For SiGe15 (P3m1), we searched for the biaxial strain in the (0001) plane at which the density equals 5.361 g/cm³ to within 0.020 g/cm³, using Tersoff as implemented in LAMMPS 22 Jul 2025. Only the settings -2.4, -1.2, 0, +1.2 and +2.4 % are accessible in these calculations.

At 0 %, the first calculation yields 5.166 g/cm³. At this point the value is too low. It is known that stretching a crystal usually lowers its density. Following this, we chose −1.2 %, which gives 5.268 g/cm³. The linear estimate based on the last two runs is about −2.3 %. At −2.4 %, the nearest setting available, the result is 5.370 g/cm³. This is within the tolerance of the target, and the search ends here.